## Searching crystals of space group Pm for a given bulk modulus

This part of the data set asks which of 11 crystals of space group Pm has a bulk modulus of 145.92 GPa, within 4.00 GPa. The bulk modulus is calculated for one candidate at a time with PET-OMAD-S in UPET 0.3.1. The table below lists the mean nearest-neighbour distance of each candidate, taken from earlier calculations.

| candidate | mean nearest-neighbour distance (Å) |
|---|---|
| Pt2Ir2Si3Ge | 2.414 |
| Sr3CaBr2N2 | 2.677 |
| YSc2AlN4 | 2.032 |
| AlGaIn6P8 | 2.474 |
| AlGaIn6N8 | 2.059 |
| ZrTi3Si3Ge | 2.521 |
| Mg2Zn2TeSe3 | 2.496 |
| Ga5InSb2As4 | 2.502 |
| AlGaIn6As8 | 2.568 |
| Al3InSb2As2 | 2.534 |
| Sn2Pb2TeSeS2 | 2.820 |

Among crystals of space group Pm, earlier results suggest that the bulk modulus mostly falls as the mean nearest-neighbour distance rises. The search uses this to choose the next candidate.

1. AlGaIn6As8 is calculated first, with a result of 54.59 GPa.
2. That is below the target. The next candidate therefore has a smaller mean nearest-neighbour distance: YSc2AlN4, at 2.032 Å, which gives 145.45 GPa.

It matches the target of 145.92 GPa, so the search ends here.